Objective: a band gap of 1.76 eV ± 0.06 eV among 11 sheets that contain sulfur. Method: r2SCAN+D3(BJ) in GPAW 26.7.0, one candidate per run. The candidates and their mean nearest-neighbour distances, as obtained in earlier calculations, are listed here.

| candidate | form | mean nearest-neighbour distance (Å) |
|---|---|---|
| WSeS | single layer | 2.45 |
| ZrHfS4 | 2 layers | 2.55 |
| Ga2In2SeS3 | 2 layers | 2.39 |
| W3MoSeS7 | 2 layers | 2.41 |
| Mo2SeS3 | single layer | 2.42 |
| GeSnSe2S2 | 2 layers | 2.51 |
| SnTeS | 2 layers | 2.72 |
| GaInSeS | parallel, Se over S | 2.49 |
| Bi2Te2S | parallel, Te over S | 3.01 |
| SrBiS2F | single layer | 2.55 |
| GeS2 | single layer | 2.24 |

For sheets that contain sulfur, earlier results link a larger mean nearest-neighbour distance to a mostly smaller band gap. The next candidate is chosen on that basis.

WSeS is calculated first and gives 1.85 eV. The result is too high. GaInSeS, with a larger mean nearest-neighbour distance (2.49 Å), follows and gives 1.79 eV. This is the crystal that was looked for, and the search ends.